The aim of this search is to identify, among 10 crystals that contain gallium, one whose minimum direct gap equals 1.211 eV to within 0.100 eV. Each candidate was calculated individually with SIESTA at the BLYP level. All calculations used structures that had been relaxed beforehand with PBEsol. The candidates and their known mean atomic mass are as follows.

| candidate | mean atomic mass (u) |
|---|---|
| GaIn2N3 (P3m1) | 57 |
| NbGaO4 (I-4m2) | 38 |
| Sc3Ga2N5 (I4/mmm) | 34 |
| Ga2O3 (C2/m) | 37 |
| GaAlAs2 (R3m) | 62 |
| MgScGaO4 (R3m) | 29 |
| AlGaInN3 (P3m1) | 42 |
| YSc3Ga3N7 (R3m) | 38 |
| GaCuO2 (Pna2_1) | 41 |
| GaAlN2 (P-4m2) | 31 |

Among crystals that contain gallium, a higher mean atomic mass has in earlier results mostly gone with a smaller minimum direct gap. The selection of candidates was guided accordingly.

Starting with MgScGaO4, the calculated minimum direct gap is 3.408 eV.

Being above the target, this result points to a higher mean atomic mass. AlGaInN3, with 42 u, was therefore calculated next and gives 0.733 eV.

From the last two results, a linear estimate gives a mean atomic mass of approximately 40 u. Among the candidates not yet calculated, GaCuO2 (41 u) is nearest, and its value is 0.252 eV.

For GaCuO2, the value departs from the target instead of approaching it. The mean atomic mass alone therefore does not account for the trend. Being below the target, this result points to a lower mean atomic mass. GaAlN2, with 31 u, was therefore calculated next and gives 3.151 eV.

This is too high, so a crystal with a higher mean atomic mass was chosen next: YSc3Ga3N7, with a mean atomic mass of 38 u. It gives 1.187 eV.

Its value matches the target of 1.211 eV within the tolerance, so this is the crystal being looked for.